At which pressure does the Debye temperature of Pd (fcc) come to 299.83 K, within 1.00 K? PBEsol calculations in VASP 6.6.1 were used to find out. Runs were restricted to 0, 2, 4, 6 and 8 GPa.

A first calculation at 0 GPa returned 287.73 K.

The search started from an end setting, where the value was found to be too low. This left settings on one side only. 4 GPa followed and yielded 299.63 K. That value lay within the tolerance, and the search was closed.